This search goes through 9 films with (110) faces to find an electron affinity of 0.801 eV, within 0.100 eV. We calculate the electron affinity with LAK in VASP for one crystal at a time. We use crystal structures that PBEsol relaxed beforehand.

The table below lists the band gap of every candidate, taken from earlier calculations.

| candidate | crystal structure | film | band gap (eV) |
|---|---|---|---|
| Cd2As2O7(110) | C2/m | 16.4 Å | 2.5 |
| NaCl(110) | rock salt | 15.8 Å | 5.2 |
| InAs(110) | zinc blende | 17.2 Å | 1.0 |
| SnPbSe2(110) | – | 9 Å, Sn at the surface | 1.2 |
| YSc4N5(110) | I4/m | 5.1 Å | 1.7 |
| RbCl(110) | CsCl type | 8.2 Å | 5.0 |
| LiH(110) | rock salt | 18.3 Å | 3.8 |
| GaSb(110) | zinc blende | 10.8 Å | 0.8 |
| SiSn(110) | zinc blende | 6.4 Å, H-capped | 2.0 |

Earlier results for films with (110) faces guide the search. In these crystals, the electron affinity is mostly smaller when the band gap is larger.

The first candidate, GaSb(110), gives 3.857 eV. Too high, so we pick a crystal with a larger band gap, namely LiH(110) at 3.8 eV. It yields 0.885 eV. With this result, the search has found the crystal it needs.